Question: at what biaxial strain in the (0001) plane does the volume per atom of Zn2SeS (P3m1) reach 19.7 Å³, within 0.1 Å³? I answered this with PBEsol calculations in GPAW. There are no runs outside -3.6, -2.4, -1.2 and 0 %, so intermediate settings cannot be checked.

A first run at 0 % yields 20.7 Å³.

The value so far is too high. Since stretching a crystal usually gives it more volume, the next setting to try is −2.4 %, which gives 20.1 Å³.

Fitting a line through the last two results puts the target near −4.0 %. I ran the nearest setting, −3.6 %: 19.7 Å³.

That is close enough to 19.7 Å³ to be within the tolerance, so no further runs are needed.